The aim was to find the pressure at which the band gap of CdTe (zinc blende) reached 0.75 eV within 0.01 eV. This was determined from PBEsol calculations in Quantum ESPRESSO. The grid of settings comprised 0, 1, 2 and 4 GPa only.

Starting at 0 GPa, we obtained 0.62 eV. Since the result from the extreme setting used first was too low, all remaining candidates lay on one side of it. The run with 1 GPa followed and yielded 0.69 eV.

From the last two points, a linear estimate put the target at roughly 1.9 GPa. The closest setting, 2 GPa, was used next and gave 0.75 eV. The result met the target of 0.75 eV within the tolerance, so no further runs were made.